# Target maximum zone-centre phonon frequency without LO shift for AlGaCu2O4 (P-3m1), varying the biaxial strain in the (0001) plane

Goal: find the biaxial strain in the (0001) plane at which the maximum zone-centre phonon frequency without LO shift of AlGaCu2O4 (P-3m1) reaches 741 cm⁻¹, within 1 cm⁻¹. Calculations with PBE in the unnamed plane-wave code answer this. We can run at 0, +1, +2 and +3 %, nothing in between.

At 0 % the result is 746 cm⁻¹. Result too high at the extreme setting used first. Only one side is left to try, starting with +1 %: 741 cm⁻¹. Done. At +1 % the result is 741 cm⁻¹, within range of 741 cm⁻¹, after two runs.